At which biaxial strain in the (0001) plane does the minimum direct gap of BaSrO2 (R-3m) reach 2.489 eV, within 0.010 eV? This is answered with PBE calculations in the unnamed code. The accessible settings are limited to -4.5, -3, -1.5 and 0 %, and no intermediate values can be run.

At −3 %, the first run gives 2.579 eV.

A second run at −4.5 % is needed, as the value is too high and one point does not show the direction. It gives 2.494 eV. That result lies within the tolerance, so the search stops here after two runs.